Which of 10 crystals that contain selenium has a band gap of 0.79 eV, within 0.09 eV? We calculate the band gap one candidate at a time with EV93 in VASP 6.6.1. All crystals entered the calculations in structures previously relaxed with r2SCAN. We start from the mean atomic mass of each candidate, already available and shown below.

| candidate | structure | mean atomic mass (u) |
|---|---|---|
| ZnPb3Se4 | Pm-3m | 125.4 |
| PbSe | rock salt | 143.1 |
| MgGa2Se4 | I-42m | 68.5 |
| WSe3O12 | R-3 | 38.3 |
| Zn2SeS | Cm | 60.4 |
| Cd4HgTe3Se2 | R3m | 119.1 |
| MgAl2Se4 | I-42m | 56.3 |
| Zr2Hf2SeS7 | Cm | 70.2 |
| Zr2Sn2SeS7 | Cm | 60.3 |
| Mg2CdSeS2 | Cmc2_1 | 50.7 |

Among crystals that contain selenium, a higher mean atomic mass has mostly gone with a smaller band gap in earlier results, and the search uses this as a guide.

The calculation for Cd4HgTe3Se2, the first candidate, yields a band gap of 0.49 eV. The value is short of the target, so we pick Zr2Hf2SeS7, whose mean atomic mass is lower at 70.2 u. The calculation gives 0.72 eV. This crystal falls within the tolerance and is therefore the match. The search took two runs.